Runs with SevenNet-l3i5 in SevenNet are used to find the share of Pb replaced by Sn at which the longitudinal speed of sound of CaPb3 (Cu3Au type) equals 2.427 km/s within 0.040 km/s. Calculations are available only at the following settings: 0, 33.3, 66.7 and 100 %.

We start at 100 % and obtain 2.980 km/s. Starting at an extreme setting gave a value above the target. The remaining candidates therefore all lie on one side, and 33.3 % is tried next. The result is 2.435 km/s. This lies within the tolerance of the target, so the search ends after two runs.